The aim was to find, among 11 crystals that contain molybdenum, a crystal whose density is 21.05 g/cm³ to within 0.40 g/cm³. Each candidate was calculated separately using r2SCAN in the unnamed code.

For guidance, the table gives the known mean atomic mass of every candidate.

| candidate | structure | mean atomic mass (u) |
|---|---|---|
| W3MoN4 | P-6m2 | 87.9 |
| TiAlWMo | P4mm | 88.7 |
| Ir9Mo | P-6m2 | 182.6 |
| AgMo | R-3m | 101.9 |
| Ti2NbMo3N6 | P3m1 | 46.7 |
| WMo3 | Immm | 117.9 |
| HfNbMoC | P-6m2 | 94.8 |
| TiMo2Si6 | C222 | 45.4 |
| TaW12Mo | P-1 | 177.4 |
| Hf2TiMoN2 | Amm2 | 88.1 |
| Hf3MoN4 | P-6m2 | 85.9 |

Earlier results for crystals that contain molybdenum show that those with a higher mean atomic mass mostly also have a higher density, and this is used to guide the choice of candidates. For the first candidate, Hf3MoN4, the density comes out as 12.75 g/cm³. Too low, so Ir9Mo was next, as its mean atomic mass of 182.6 u is higher. The result was 21.11 g/cm³. That matches the target of 21.05 g/cm³, so this crystal is the one looked for.